Using r2SCAN in the unnamed plane-wave code, we searched for the biaxial strain in the (001) plane giving a strain normal to the plane of −0.70 % for TaAlO4 (Cmc2_1), to within 0.20 %. The search was limited to the settings for which runs were possible, namely -1.5, -0.75, +0.75 and +1.5 %.

The first run, at −1.5 %, gave 1.92 %. Because a crystal that is stretched in a plane usually gets thinner across it, and the value so far was too high, we moved to +0.75 %. It gave −0.83 %. It was within the tolerance, so the search stopped there.